A screen of cadmium-doped crystals by change in volume per atom

Here the question is which of 10 cadmium-doped crystals gives a change in volume per atom of 3.10 %. A deviation of 0.09 % is allowed. The change in volume per atom is calculated candidate by candidate, using r2SCAN in VASP.

Each candidate's distance to the site's neighbours comes from an earlier calculation. The table gathers these values.

| candidate | crystal structure | defect | mean distance to neighbours (Å) |
|---|---|---|---|
| Ga2InP3 | P3m1 | Cd-doped, cell of 24 atoms | 2.529 |
| NbAl10W | P312 | Cd-doped, cell of 48 atoms | 2.864 |
| Ga3InP4 | Amm2 | Cd-doped, cell of 32 atoms | 2.494 |
| AlNi | R-3m | Cd-doped, cell of 32 atoms | 2.669 |
| AlGaAsP | Pmm2 | Cd-doped, cell of 32 atoms | 2.553 |
| CoCO3 | R-3c | Cd-doped, cell of 40 atoms | 2.263 |
| Ti3In | P6_3/mmc | Cd-doped, cell of 24 atoms | 2.946 |
| ZrAg5Sn2 | Pmm2 | Cd-doped, cell of 32 atoms | 2.985 |
| AlGa2SbAs2 | P3m1 | Cd-doped, cell of 24 atoms | 2.641 |
| AlIn4Sb4As | R3m | Cd-doped, cell of 30 atoms | 2.784 |

For cadmium-doped crystals, earlier results link two properties. When the distance to the site's neighbours is larger, the change in volume per atom is mostly smaller. The search follows this trend.

Start with Cd-doped Ga3InP4. The calculation gives −0.25 %.

The value is too low. The next crystal, Cd-doped CoCO3, has a smaller distance to the site's neighbours: 2.263 Å. It gives 3.15 %.

The search ends here. This crystal is the one sought.